We ask at which share of Al replaced by In the elastic constant C44 of ScAl3O6 (R3) reaches 99.71 GPa within 5.00 GPa, and answer this with MACE-MPA-0+D3(BJ) calculations in MACE 0.3.16. We compute this quantity only at 0, 33.3, 66.7 and 100 %.

A first calculation at 100 % gives 66.30 GPa.

The search starts at one end of the range, where the value turns out too low. The remaining settings all lie on one side, and the run with 33.3 % returns 88.71 GPa.

The straight line through the two most recent points crosses the target at roughly 1 %. Running at 0 %, as close as the settings allow, gives 112.45 GPa.

The neighbouring settings 0 % and 33.3 % bracket the target of 99.71 GPa, yet both results lie outside the tolerance. Setting 33.3 % comes closest at 88.71 GPa. Linear interpolation between the two places the target near 18 %.